# Setting biaxial strain in the (001) plane so that TiSiN (I4_1md) has the wanted volume per atom

PBE calculations in VASP are used to find the biaxial strain in the (001) plane at which TiSiN (I4_1md) has a volume per atom of 11.63 Å³, to within 0.02 Å³. Only the settings -0.8, 0, +0.8 and +1.6 % are open for runs.

Initial setting 0 % gives 11.42 Å³. Current value: too low. It is known that stretching a crystal usually gives it more volume. This points to +0.8 % as the next setting, and it gives 11.53 Å³. From a linear estimate, the target lies at about +1.53 %. Running the nearest setting, +1.6 %: 11.64 Å³. That is near enough to 11.63 Å³, so the search ends after three runs.